# Al2GaAs2P (I-4m2): the biaxial strain in the (001) plane needed for a wanted band gap

Using PBE in FLEUR MaX-R8.1, I look for the biaxial strain in the (001) plane at which Al2GaAs2P (I-4m2) reaches a band gap of 1.08 eV, within 0.02 eV. Available settings: 0, +1, +2 and +3 %. Calculations at other settings are not possible.

Starting at +1 %, I get 1.24 eV.

That is too high, and one run does not show which way to go, so I try +3 %. It gives 0.95 eV.

Drawing a straight line through the last two results puts the target near +2.1 %. At +2 %, the nearest setting, I obtain 1.09 eV.

The value is close enough to 1.08 eV, so I end the search after three runs.